## Which biaxial strain in the (001) plane gives Ta2NbWO8 (C2/m) the wanted volume per atom

The question is at which biaxial strain in the (001) plane the volume per atom of Ta2NbWO8 (C2/m) reaches 11.70 Å³, within 0.02 Å³. I answered it with PBE calculations in SIESTA 5.4.2. The set of possible settings is fixed: -2.4, -1.2, 0, +1.2 and +2.4 %.

At 0 %, the first calculation gives 11.81 Å³. So far the value is too high. The next setting follows from the fact that stretching a crystal usually gives it more volume, which points to −2.4 %. Its result is 11.56 Å³. A linear estimate from the last two points puts the target near −1.1 %. The closest setting that can be run is −1.2 %, and it gives 11.70 Å³. This is close enough to 11.70 Å³, and the search ends after three runs.